Which of 15 crystals of two elements has a Young's modulus of 307.18 GPa, within 10.00 GPa? To find out, the Young's modulus is calculated for one candidate at a time with GFN1-xTB in tblite 0.8.0. Before the search begins, it helps to recall the mean nearest-neighbour distance of each candidate, which earlier calculations have already provided. These values are given in the following table.

| candidate | mean nearest-neighbour distance (Å) |
|---|---|
| BP (wurtzite) | 1.98 |
| Ge4Sn (R3m) | 2.50 |
| Ge7C5 (R3) | 1.88 |
| SiC (P-6m2) | 1.80 |
| Si5Sn (Cmc2_1) | 2.42 |
| Si5Sn (I-4m2) | 2.44 |
| BP (zinc blende) | 1.98 |
| SiGe (P-6m2) | 2.46 |
| SiGe (P-3m1) | 2.45 |
| Si2Sn (I-4m2) | 2.50 |
| SiGe2 (Cmcm) | 2.46 |
| AlP (R-3m) | 2.40 |
| CoSi (P2_13) | 2.38 |
| Si5Sn3 (P-4m2) | 2.53 |
| Ge13Sn (Cm) | 2.50 |

Since earlier results for crystals of two elements show that a larger mean nearest-neighbour distance mostly goes with a lower Young's modulus, the mean nearest-neighbour distance of each candidate serves as a guide in choosing which one to try.

Taking SiGe (P-6m2) first, we obtain 96.54 GPa.

Being below the target, the result points toward a smaller mean nearest-neighbour distance, so we calculate Ge7C5 (1.88 Å) and find 182.86 GPa.

Because the last value is too low, the next candidate should have a smaller mean nearest-neighbour distance. SiC, at 1.80 Å, is chosen and yields 302.51 GPa.

This is within the tolerance around the target of 307.18 GPa, so the crystal sought has been found.